Here the goal is a volume per atom of 11.43 Å³ for Si2GeN4 (Pm), within 0.02 Å³, and the setting to vary is biaxial strain in the (001) plane. All runs use PBE in VASP. Settings other than -0.8, 0, +0.8 and +1.6 % could not be run, so only those values are covered.

I began at 0 % and got 11.28 Å³.

Here the physics helps: stretching a crystal usually gives it more volume. With the current value too low, the search moves to +0.8 %, giving 11.39 Å³.

Since the change was in the right direction but too small, +1.6 % comes next, with 11.50 Å³.

Neither +0.8 % nor +1.6 % gets within tolerance, although 11.43 Å³ lies between their results and no setting sits between them. Best of the two is +0.8 % with 11.39 Å³. Linear interpolation suggests the target corresponds to about +1.09 %.